The aim was to find, among 13 iron-doped crystals, one whose gap between filled and empty levels is 0.61 eV to within 0.04 eV, calculating candidates one after another with PBEsol in the unnamed code. From earlier calculations, the candidates have the following values of distance to the site's neighbours.

| candidate | crystal structure | defect | mean distance to neighbours (Å) |
|---|---|---|---|
| Ta2O5 | Cmmm | Fe-doped, cell of 28 atoms | 1.86 |
| GaN | wurtzite | Fe-doped, cell of 48 atoms | 1.96 |
| Al2SiGeO7 | Cm | Fe-doped, cell of 44 atoms | 1.76 |
| MgTe | wurtzite | Fe-doped, cell of 48 atoms | 2.62 |
| CrBO3 | R-3c | Fe-doped, cell of 40 atoms | 1.94 |
| AlCuO2 | P6_3/mmc | Fe-doped, cell of 32 atoms | 1.86 |
| In2O3 | R-3c | Fe-doped, cell of 40 atoms | 2.08 |
| BaLa2PdO5 | P4/mbm | Fe-doped, cell of 36 atoms | 1.95 |
| Mn4Al11 | P-1 | Fe-doped, cell of 30 atoms | 2.66 |
| Zn2SeS | P3m1 | Fe-doped, cell of 32 atoms | 2.34 |
| InCuSe2 | I-42d | Fe-doped, cell of 32 atoms | 2.40 |
| CdTe | wurtzite | Fe-doped, cell of 36 atoms | 2.60 |
| HfTiPb2O6 | Pmm2 | Fe-doped, cell of 40 atoms | 1.94 |

Among iron-doped crystals, a larger distance to the site's neighbours has mostly gone with a smaller gap between filled and empty levels in earlier results, and this guides which candidate to try. Starting with Fe-doped Ta2O5, we obtain 0.20 eV. The value is below the target, and the next candidate therefore has a smaller distance to the site's neighbours. For Fe-doped Al2SiGeO7, with 1.76 Å, the result is 0.62 eV. The target, 0.61 eV, is thus matched within the tolerance, and the search ends with this crystal after two runs.